# Crystals that contain iron screened for mean nearest-neighbour distance

Goal: find, among 11 crystals that contain iron, a crystal whose mean nearest-neighbour distance is within 0.0400 Å of 1.9605 Å. The mean nearest-neighbour distance of each candidate is calculated separately with MACE-MPA-0 in MACE. The mean atomic mass of each candidate, known beforehand, is listed here.

| candidate | mean atomic mass (u) |
|---|---|
| Fe2Ni3Pt3 (Pmmm) | 109 |
| Fe2Ni5Cu (Pmmm) | 59 |
| KFe2Hg9 (P6/mmm) | 163 |
| MnFeCoPt (P4mm) | 91 |
| CrFeSi2 (P2_1) | 41 |
| Fe3ReN (Pm-3m) | 74 |
| SrMg2FeH8 (P-3m1) | 17 |
| FeCo2Pt2 (I4/mmm) | 113 |
| Mn2CdFe4Ge (R-3m) | 65 |
| Ca2FeMoBi4 (P-4m2) | 133 |
| MnFeNi5Pt (Amm2) | 75 |

Within crystals that contain iron, earlier results link a higher mean atomic mass to a larger mean nearest-neighbour distance in most cases. Candidates are chosen with this in mind.

1. We start with Fe2Ni5Cu: 2.5031 Å.
2. Since the value is above the target, the next candidate has a lower mean atomic mass: SrMg2FeH8 at 17 u, giving 1.7803 Å.
3. The last two results, on a straight line, place the target near a mean atomic mass of 27 u. We take CrFeSi2, the closest of the rest at 41 u, and obtain 2.2923 Å.

After three runs, the search ends without a match. The results and the guiding rule place the required mean atomic mass between 17 u and 41 u, but no untried candidate falls in that interval. The nearest value came from SrMg2FeH8, with 1.7803 Å.